# Finding the shear strain between [110] and [001] that gives GaAs (zinc blende) a chosen band gap

For GaAs (zinc blende), a band gap of 1.144 eV is targeted, with a tolerance of 0.006 eV. The shear strain between [110] and [001] is varied, and each setting is calculated with G0W0@PBE in VASP 6.6.1. The structures were not relaxed at the level used here. They were relaxed beforehand with PBEsol. The search is restricted to 0, +0.75, +1.5 and +2.25 %, since runs are possible at these settings alone.

The initial setting is 0 %. It gives 1.219 eV.

The first run was made at an extreme setting. Its result was too high. This left only the settings on one side as candidates. The next choice was +1.5 %, which gave 1.146 eV.

With this result, the target of 1.144 eV is met within the tolerance. The search is complete.